For Na3TaNb2O9 (P-3m1), the pressure giving a band gap of 1.86 eV within 0.01 eV is sought by calculation (PBE, GPAW). Runs can be set up at 0, 5, 10 and 15 GPa. Intermediate settings are not possible.

The first calculation, at 0 GPa, yields 1.81 eV. The starting setting was the end of the available range, and its value was too low. The search can move in one direction only. Next: 10 GPa, giving 1.92 eV. The last two runs, joined by a straight line, put the target near 4.5 GPa. At 5 GPa, the nearest setting, the result is 1.87 eV. That meets the target 1.86 eV within tolerance. Search stopped after three runs.